Calculations with PBE, carried out in Quantum ESPRESSO 7.5, are used to find the biaxial strain in its plane at which WS2 (single layer) has an ionisation energy of 5.540 eV, to within 0.008 eV. At settings other than 0, +1, +2 and +3 %, no runs could be done.

At +2 %, the first calculation yields 5.607 eV. As the value is too high and its dependence on the setting is not yet known, a second calculation is performed at 0 %. It yields 5.708 eV. Drawing a straight line through the two most recent results gives an estimate of about +3.3 %. At the nearest available setting, +3 %, the value is 5.543 eV. With this value the tolerance is met, and the search is complete.